## Searching among crystals of space group P-4m2 that contain phosphorus for a chosen transverse speed of sound

Using VASP with r2SCAN, we calculate the transverse speed of sound of 10 crystals of space group P-4m2 that contain phosphorus one at a time, until one reaches 6.132 km/s within 0.100 km/s.

The table below summarizes the volume per atom of each candidate, taken from earlier calculations.

| candidate | volume per atom (Å³) |
|---|---|
| GaBP2 | 15.650 |
| B2AsP | 12.633 |
| Al2PN | 14.761 |
| In3AgP2Te2 | 29.593 |
| AlInP2 | 22.908 |
| In2AsP | 27.080 |
| GaInP2 | 22.866 |
| In2PN | 20.252 |
| In2BiP | 31.642 |
| Al2GaInP4 | 21.629 |

Among crystals of space group P-4m2 that contain phosphorus, a larger volume per atom has mostly gone together with a lower transverse speed of sound in earlier results. This helps us decide which candidate to try next.

Our starting candidate is AlInP2. Its transverse speed of sound turns out to be 3.382 km/s. We are below the target, and a crystal with a smaller volume per atom comes next: B2AsP, at 12.633 Å³. Its result is 6.068 km/s. This is close enough to the target, so we have found the crystal in question.